For AlGaIn2P4 (Pm), the share of P replaced by Si is sought at which the lattice parameter a comes to 6.652 Å, with a tolerance of 0.008 Å. The runs are PBEsol calculations performed in the unnamed plane-wave code. Within the present scheme, calculations are possible exclusively at 0, 6.25, 12.5 and 25 %.

At 0 %, the first calculation yields 6.571 Å. The search began at an extreme of the available settings. The value obtained there was too low, which leaves only settings on one side. Of these, 12.5 % is taken next and gives 6.654 Å. The result is within the tolerance, so the search is complete after two runs.